The aim was a maximum zone-centre phonon frequency without LO shift of 216 cm⁻¹ for Ti (hcp), with a tolerance of 1 cm⁻¹, reached by varying the strain along [0001] under uniaxial stress. All runs were done in UPET at the PET-OMAD-S level. Runs were available for 0, +0.75, +1.5 and +2.25 %, and only for these.

The first run, at 0 %, gave 225 cm⁻¹.

The first run used a setting at one end of the range and gave a value that was too high. The search therefore moved to the only side left and tried +0.75 %, which gave 216 cm⁻¹.

This was within the tolerance, and the search ended after two runs.